Exercise: at which biaxial strain in its plane does the band gap of ZrS2 (single layer) reach 3.026 eV, within 0.020 eV? We answer this with calculations using PBE0@PBE in GPAW. Structure relaxation was done earlier, with PBEsol. The allowed settings are -1, 0, +1 and +2 %. We cannot run a calculation at any other setting.

First, a run at 0 %. This gives 2.759 eV. The value falls short of the target. A second point is needed to see the trend. At +2 % we get 3.033 eV. The result lies within the tolerance. We are done after two runs.